Search over pressure for a target change in volume per atom of CuPt (R-3m)

The pressure is sought at which the change in volume per atom of CuPt (R-3m) comes to −2.2 %, to within 0.3 %. Runs use r2SCAN with the unnamed plane-wave code. The answer is limited to the computed settings, which are 5, 10, 15 and 20 GPa.

The search begins at 15 GPa with a result of −5.8 %. Too low so far. A second run at 5 GPa fixes the direction and gives −2.2 %. This satisfies the tolerance. No more settings are tried.